### Matching a required longitudinal speed of sound within crystals that contain arsenic

A longitudinal speed of sound of 3.20 km/s, to within 0.05 km/s, is sought among 11 crystals that contain arsenic. One candidate at a time is calculated with r2SCAN in VASP.

The volume per atom of each candidate is known from earlier calculations and is listed in the following table.

| candidate | structure | volume per atom (Å³) |
|---|---|---|
| K2PdAs2 | Cmcm | 28.28 |
| AlGaIn2As2P2 | Fmm2 | 24.16 |
| AlInAsP | Pmm2 | 24.15 |
| Al3SbAsP | Imm2 | 24.06 |
| GaAlAs2 | Pmn2_1 | 22.83 |
| Al2InAs3 | Imm2 | 24.54 |
| BeCdGe2As4 | I-4 | 22.48 |
| AlAs | Pa-3 | 21.14 |
| GaAs | wurtzite | 22.75 |
| BeGeAs2 | I-42d | 19.81 |
| InBAsN | P3m1 | 14.95 |

Earlier results for crystals that contain arsenic show that a larger volume per atom mostly goes with a lower longitudinal speed of sound. This is used to guide the choice of candidates.

The first candidate is AlGaIn2As2P2, and its longitudinal speed of sound comes out as 5.18 km/s.

Too high a value calls for a larger volume per atom, and K2PdAs2, with 28.28 Å³, is calculated next, yielding 3.19 km/s.

The target, 3.20 km/s, is met by this crystal, which is therefore the one sought.